To locate the biaxial strain in the (001) plane giving a density of 12.21 g/cm³ (within 0.01 g/cm³) for CoWP (Pnma), a series of SevenNet-l3i5 calculations was run in SevenNet 0.13.0. The grid of settings comprised -0.5, 0, +0.5 and +1 % only.

A first calculation was made at 0 % and gave 12.32 g/cm³.

The run so far had given a value that was too high. The next setting, +1 %, was taken on the side indicated because stretching a crystal usually lowers its density. It yielded 12.21 g/cm³. This was within the tolerance, and the search ended.